Screening crystals of space group R3m by volume per atom

Among 16 crystals of space group R3m, we look for one with a volume per atom of 27.850 Å³, to within 0.900 Å³. Each candidate is calculated in turn, with PBE in Quantum ESPRESSO.

For each candidate we already know the mean atomic mass, shown in the table below.

```
candidate   mean atomic mass (u)
Si4PbC5                       38
Ga3B2SbAs4                    65
Ga4BAs5                       66
In5AsP4                       77
Al5Sb2P3                      47
GaBP2                         36
CoNi3N                        50
Cd2SeS                        84
Si6SnC                        37
Ga2BiSb                      118
Ti2AlCo                       45
Zn2SeS                        60
LiMnO2                        23
TiBiO3                        61
Cd4Te2SeS                    102
Ti4VCN4                       31
```

Earlier results give a guide for crystals of space group R3m: when the mean atomic mass is higher, the volume per atom is mostly larger as well.

We begin with Cd4Te2SeS, which gives 32.043 Å³. Too high, so we move to a lower mean atomic mass and try Cd2SeS (84 u), which gives 27.966 Å³. This crystal meets the target, and we stop after two runs.